For InP (wurtzite), the thickness of a film with (10-10) faces giving an electron affinity of 3.847 eV within 0.030 eV is located with PBE calculations in VASP. Structural relaxation was carried out beforehand with LDA. The accessible settings are limited to 3.6, 7.1, 10.7 and 14.3 Å.

The first run, at 14.3 Å, gives 4.010 eV. The value from the first run, made at an extreme setting, exceeds the target. The search therefore moves to the settings on one side, starting with 10.7 Å, which gives 3.934 eV. The last step went the right way but not far enough, so the next run is at 3.6 Å, further on. It gives 3.380 eV. The target lies between the results at 3.6 Å and 10.7 Å, so the next run is at 7.1 Å, between them. It gives 3.836 eV. This is within tolerance of the target, and the search ends.